Memo: which of the crystals that contain copper meets the wanted effective electron mass

The question is which of 11 crystals that contain copper has an effective electron mass of 0.8 mₑ, within 0.1 mₑ. I calculate the effective electron mass with PBEsol in the unnamed code, one candidate at a time. I collected the band gap of the candidates from earlier calculations in the following table.

```
candidate            band gap (eV)
NaLiCu2S2 (Immm)             1.501
Be2InCuS4 (I-42m)            1.632
Na3LiCu4O4 (Imm2)            1.372
MgZnAlCuTe4 (I-4)            1.325
Li2CuPS4 (I-4)               2.059
MgCu2SiSe3S (Cm)             0.992
RbCuH2O2 (C2)                2.258
Cu2HgSiSe2S2 (Fmm2)          0.345
Cu4SeO (P-43m)               1.114
LiCuIBr (P3m1)               1.724
YCuSeO (P4/nmm)              1.317
```

For crystals that contain copper, earlier results link a larger band gap to a larger effective electron mass in most cases. That guided which candidate I took. The first candidate is YCuSeO, with an effective electron mass of 0.2 mₑ. That is too low, so the next candidate should have a larger band gap. I chose RbCuH2O2, whose band gap is 2.258 eV. It gives 0.8 mₑ. This crystal meets the criterion, so I stopped after two runs.